I sought, among 13 crystals of three elements, a crystal with a formation energy of -0.5381 eV/atom within 0.1000 eV/atom. The formation energy was computed with PBEsol in VASP 6.6.1, one candidate at a time.

For each candidate the mean atomic mass is already known. It is listed in the following table.

```
candidate     structure  mean atomic mass (u)
Ta2NbN3           P-62m                    83
NaInF4             R-3m                    36
GaRu6Sn           P-6m2                    99
Ca6GeO8           Fm-3m                    29
Al4P3N            P-43m                    27
Si3Ge4Pb            R3m                    73
Ta3VO10             P-4                    54
InAgAu4           P-6m2                   168
Mg3Se2S          Cmc2_1                    44
Ni3Cu3Si2          Pmm2                    53
NbRhSn     half-Heusler                   105
PtTeSe               Cm                   134
NiPdGe           Pmn2_1                    79
```

Among crystals of three elements, a higher mean atomic mass has mostly gone together with a higher formation energy in earlier results, and I let this guide my choice. The search starts with PtTeSe. Its formation energy is -0.3894 eV/atom. Too high. The next choice is therefore NbRhSn, with a lower mean atomic mass of 105 u. Its result is -0.5111 eV/atom. The search is over: this is the crystal that meets the target of -0.5381 eV/atom.